Calculations with Stillinger-Weber, performed in LAMMPS, are used to find the biaxial strain in the (001) plane at which Zn3CdTe2Se2 (Pm) has a volume per atom of 27.24 Å³, allowing a deviation of 0.08 Å³. Calculations are available only at the settings -2.4, -1.2, 0, +1.2 and +2.4 %.

At 0 %, the first calculation yields 26.69 Å³.

It is established that stretching a crystal usually gives it more volume. Since the value so far is too low, the search moved to +1.2 %, where the calculation gave 27.07 Å³.

The value moved toward the target without reaching it. Continuing in the same direction, a run at +2.4 % gives 27.45 Å³.

No setting satisfies the tolerance in this case. The results for +1.2 % and +2.4 %, which are neighbours among the available settings, bracket the target of 27.24 Å³ without either coming close enough. The best of them is +1.2 %, with 27.07 Å³. On a straight line between the two results, the target corresponds to about +1.7 %.